Which biaxial strain in the (100) plane gives BiSbAs2O10 (P-1) a band gap of 1.31 eV within 0.02 eV? Runs with PBE in GPAW answer this. The available settings are limited to -2, -1, 0, +1 and +2 %.

At 0 % the value is 1.15 eV. The result is too low, but a single run does not give the direction. At -1 %: 1.23 eV. By a straight line through the last two runs, the target lies at about -2.0 %. Run at -2 %, the nearest available: 1.31 eV. That matches 1.31 eV within tolerance, and the search stops here, after three runs.